Using GPAW and HSE06@PBE, the minimum direct gap of 9 crystals that contain selenium is calculated candidate by candidate until one reaches 2.929 eV within 0.090 eV. All geometries come from an earlier relaxation with PBEsol.

The candidates, with their known mean atomic mass, are:

```
candidate,mean atomic mass (u)
Na3CaYSe4 (P-43m),57.1
ZnIn2Te2Se2 (C2),101.2
Pb5Te3Se2 (C2/m),157.7
Zn6Te5Se (C2),92.4
CdPbSe2 (Pmn2_1),119.4
Hf2Sn2SeS7 (Cm),74.8
Mg4Te3Se (Pmm2),69.9
Ge4Sn2Te3Se3 (Cm),95.6
NaInSe2 (I4/mcm),73.9
```

Among crystals that contain selenium, earlier results show that the minimum direct gap is mostly smaller where the mean atomic mass is higher. This rule guides the search. We begin with Ge4Sn2Te3Se3 and obtain 0.457 eV. To bring the value up, the next candidate has a lower mean atomic mass: Na3CaYSe4 (57.1 u). It returns 3.657 eV. The last two results, joined by a straight line, point to a mean atomic mass of about 65.9 u. Nearest among those left is Mg4Te3Se (69.9 u), which yields 2.877 eV. That result matches the target of 2.929 eV, and the search stops after three runs.